Matching a target effective electron mass within crystals that contain tantalum

Using PBEsol in VASP, we calculate the effective electron mass of 10 crystals that contain tantalum one by one until one comes within 0.080 mₑ of 0.578 mₑ.

For each candidate, the band gap is already known from earlier calculations:

| candidate | band gap (eV) |
|---|---|
| RbK2Ta3B2O12 (Amm2) | 2.7 |
| Ta2O5 (Cm) | 3.1 |
| TaRuP (half-Heusler) | 0.5 |
| TaInPb2O6 (I4/m) | 2.2 |
| NaLiTa2O6 (Cmmm) | 2.3 |
| LiTaSe2 (P6_3/mmc) | 0.6 |
| YTaS4 (P2/c) | 0.9 |
| CaTa4Sn3O14 (R-3m) | 1.2 |
| LaScTa2O8 (I-4) | 3.8 |
| BaTaSbO6 (P312) | 2.7 |

Earlier results for crystals that contain tantalum show that those with a larger band gap mostly have a larger effective electron mass. We use that to pick the next candidate. We start with TaInPb2O6, which gives 0.302 mₑ. To bring the value up, we choose a crystal with a larger band gap, namely NaLiTa2O6 (2.3 eV). The result is 0.422 mₑ. Since that falls short, we go for a larger band gap. RbK2Ta3B2O12, with a band gap of 2.7 eV, gives 0.542 mₑ. This crystal meets the target of 0.578 mₑ within the tolerance, and the search ends.